We look for a crystal with a minimum direct gap of 4.91 eV within 0.10 eV among 14 crystals of space group Cm. Each candidate gets its own PBE calculation in VASP. The structures come from a prior relaxation with PBEsol.

Each candidate comes with a known mean atomic mass, listed below.

| candidate | mean atomic mass (u) |
|---|---|
| Ge5Te4S | 91 |
| Y2HfSiO7 | 45 |
| Si3Ge5 | 56 |
| Ag2P2Te3S3 | 76 |
| ZnCdSe2 | 84 |
| Pb2Bi2Te5 | 163 |
| Zn5Se2S3 | 58 |
| AlGaIn3N5 | 51 |
| Ge3SnS4 | 58 |
| AlGaIn3P5 | 60 |
| AlGaIn3As5 | 82 |
| HfSiN2O | 50 |
| AlGaIn2As4 | 78 |
| ScGaInN3 | 45 |

Among crystals of space group Cm, a higher mean atomic mass mostly goes with a smaller minimum direct gap, according to earlier results. This guides our choice of candidates.

First we compute Pb2Bi2Te5 and find a minimum direct gap of 0.23 eV. That is too low, so we take a crystal with a lower mean atomic mass: Si3Ge5, with 56 u. It gives 0.60 eV. Since the value is too low, we choose Y2HfSiO7, with a lower mean atomic mass of 45 u, and obtain 4.88 eV. The result satisfies the target 4.91 eV, so the search ends here. It takes three runs.